For Cd2SeS (P3m1), the pressure is sought at which the lattice parameter c comes to 6.866 Å, with a tolerance of 0.004 Å. The runs are PBEsol calculations performed in VASP 6.6.1. The set of settings at which runs are possible is limited to 0, 0.5, 1, 1.5 and 2 GPa.

Starting at 0 GPa, the calculation returns 6.883 Å. The current value is too high. It is known that pressure usually shortens the lattice parameters. The search therefore moves to 0.5 GPa, which yields 6.864 Å. The result is within the tolerance, so the search is complete after two runs.